The question addressed was which of 12 crystals of three elements attains a mean nearest-neighbour distance of 2.3102 Å, within 0.0400 Å. The mean nearest-neighbour distance was calculated successively for single candidates, using PBE with VASP. The following table lists the candidates together with their known mean atomic mass.

```
candidate                  mean atomic mass (u)
KPbCl3 (cubic perovskite)                 70.53
PbClF (P4/nmm)                            87.22
ZnCdSe2 (R-3m)                            83.93
Lu3Sc2N5 (R-3m)                           68.49
Rb2SnF6 (P-3m1)                           44.85
La2Be3P4 (P-6m2)                          47.64
InAg2Sb (Pmma)                           113.08
La2WO6 (R-3)                              61.96
LiGaO2 (Pna2_1)                           27.17
Al3InN4 (P-6m2)                           31.47
Ni2CuIr (Cmcm)                            93.29
Ba6MgSc (P-6m2)                          111.66
```

Since, for crystals of three elements, a higher mean atomic mass has mostly been accompanied by a larger mean nearest-neighbour distance in earlier results, candidates are chosen with this in view.

Al3InN4 was calculated first, yielding a mean nearest-neighbour distance of 1.9982 Å.

Since the last result was too low, a candidate with a higher mean atomic mass was taken. For La2Be3P4 (47.64 u), 2.3026 Å was obtained.

The target of 2.3102 Å is thus met within the tolerance, and the search is concluded after two runs.